Choosing the share of In replaced by Al that gives InSe (rock salt) a wanted density

We look for the share of In replaced by Al at which InSe (rock salt) has a density of 4.35 g/cm³. A deviation of up to 0.10 g/cm³ is accepted. The calculations use r2SCAN in the unnamed plane-wave code. The only settings that can be computed are 0, 25, 50, 75 and 100 %.

The first setting tried is 75 %. The calculation gives 4.91 g/cm³. The value so far is too high. The direction of change is not yet known. A run at 50 % is made to find it. It gives 5.43 g/cm³. The change moved away from the target. So the search turns to 100 %, on the other side. The result is 4.36 g/cm³. The result lies within the tolerance. The search took three runs in total.